For GaBi (P4/nmm), the question was at which share of Ga replaced by Cd its lattice parameter a would equal 4.694 Å, to within 0.002 Å. Runs with PET-OMat-S in UPET were made to answer it. Runs could be performed only at 0, 6.25, 12.5 and 25 %.

At 25 %, the first run gave 4.733 Å. Since the first run was at the limit of the range and gave too high a value, every remaining candidate lay on one side of it. The following run used 12.5 % and returned 4.725 Å. Continuing in the same direction as the last step, a run at 6.25 % gave 4.710 Å. The last step had gone the right way but not far enough, so the next run was made further on, at 0 %. It gave 4.694 Å. That value was close enough to 4.694 Å, and no further runs were made. In total the search took four runs.

Each run described above appears in the table below, ordered by when it was made.

```
share replaced (%)  a (Å)
25                  4.733
12.5                4.725
6.25                4.710
0                   4.694
```